### WMoN2 (Pmm2): search over biaxial strain in the (010) plane for a target strain normal to the plane

Calculations with LDA in VASP 6.6.1 were used to find the biaxial strain in the (010) plane that brought the strain normal to the plane of WMoN2 (Pmm2) to 0.7 %, within 0.1 %. Runs were possible only at -1, -0.5, +0.5 and +1 %.

Run 1 was made at +0.5 % and gave -0.4 %. Since the value was too low and a crystal that is stretched in a plane usually gets thinner across it, the setting was moved to -1 %. That run gave 0.7 %. The search ended here, since the result was inside the tolerance. Total: two runs.